Using DD-RSH-CAM+SOC in the unnamed code, we searched for the biaxial strain in the (11-20) plane giving a band gap of 3.703 eV for In2O3 (R-3c), to within 0.010 eV. The geometries used here came from an earlier relaxation with r2SCAN. Only the settings -1.5, -0.75, 0, +0.75 and +1.5 % were accessible to the calculations.

At 0 %, the first result was 3.796 eV.

As the value was too high and the direction unclear, we made a second run at -0.75 %. The result was 3.844 eV.

A linear estimate from the last two runs put the target near +1.45 %, so we ran at +1.5 %, the closest setting available. It gave 3.618 eV.

From a straight line through the last two points, the target lay at about +0.65 %. The run at +0.75 %, the nearest setting, gave 3.704 eV.

This was within the tolerance, and the search ended after four runs.

The table below lists all runs described above, in the order in which they were made.

| strain (%) | band gap (eV) |
|---|---|
| 0 | 3.796 |
| -0.75 | 3.844 |
| 1.5 | 3.618 |
| 0.75 | 3.704 |